The question here is at which pressure the volume per atom of Al3Ga3Cu2 (P-4m2) reaches 12.98 Å³, within 0.10 Å³. Calculations with PBEsol in GPAW 26.7.0 are used to answer it. Only the settings 0, 5, 10 and 20 GPa were available for the runs.

A first run is made at 0 GPa and gives 15.02 Å³. It is known that pressure lowers the volume per atom. With the present value too high, the next run therefore uses 10 GPa, which yields 13.78 Å³.

From a straight line through the last two points, about 16.5 GPa should reach the target. Running at the nearest setting, 20 GPa, gives 12.96 Å³. Here the tolerance is met, and the search stops after three runs in total.